I looked for the biaxial strain in the (010) plane at which the strain normal to the plane of Ni5Pd3Si8 (Pm) comes to 2.03 %, within 0.50 %, using PBE in VASP 6.6.1. The available settings for runs are -3, -1.5, +1.5 and +3 %, and no others.

I started at +1.5 %, which gives -2.55 %. The value so far is too low. Since a crystal that is stretched in a plane usually gets thinner across it, the next run was -3 %, which gave 4.03 %. From a straight line through the last two points, the target falls at about -1.6 %. At -1.5 %, the nearest setting, the result is 1.95 %. This lies within the tolerance of the target, which ends the search.